The question was at which share of Si replaced by Ge the density of SiO2 (Fd-3m) reached 2.63 g/cm³, within 0.03 g/cm³. We answered it with MACE-MPA-0 calculations in MACE 0.3.16. Runs were possible only at 0, 25, 50, 75 and 100 %.

First we tried 75 %. That gave 2.56 g/cm³. This was too low. With one run only, the direction was unknown. A run at 100 % gave 2.71 g/cm³. The search ended without a match. 75 % and 100 % sat next to each other, and the target of 2.63 g/cm³ lay between their results. Both missed the tolerance. 75 % was closer and gave 2.56 g/cm³. Straight-line interpolation placed the target near 87 %.